My aim was a crystal with a mean nearest-neighbour distance of 2.681 Å, within 0.020 Å, chosen from 16 crystals of space group Imm2. I calculated each candidate's mean nearest-neighbour distance in turn with r2SCAN in GPAW. For every candidate, the mean atomic mass is already known:

| candidate | mean atomic mass (u) |
|---|---|
| Al2BAsP2 | 34 |
| MgZn2Hg2S5 | 72 |
| Pd3Rh5W | 113 |
| TaNbCS | 79 |
| Al2GaSb3 | 81 |
| Al2GaBi3 | 125 |
| Al2GaAs3 | 58 |
| Hf2Ta2NbC5 | 87 |
| CsRbPdBr5F | 83 |
| ZrSi2GeO8 | 29 |
| Ta2W2Si7Ge | 83 |
| In3As2P | 88 |
| Cu2SnTe3 | 105 |
| CoNiPdSi6 | 44 |
| TaNbTeC | 103 |
| AlIn2Sb2As | 96 |

Earlier results offer a useful hint for crystals of space group Imm2. Those with a higher mean atomic mass mostly also have a larger mean nearest-neighbour distance, so I chose with that in mind. The first candidate is AlIn2Sb2As, and its mean nearest-neighbour distance comes out as 2.619 Å. Falling short of the target, I turned to a crystal with a higher mean atomic mass, Cu2SnTe3 at 105 u. It gives 2.608 Å. The result for Cu2SnTe3 moved away from the target, against the rule of thumb, so the mean atomic mass is not all that counts. I carried on with the search. Falling short of the target, I turned to a crystal with a higher mean atomic mass, Pd3Rh5W at 113 u. It gives 2.677 Å. So this is the crystal the search was meant to find.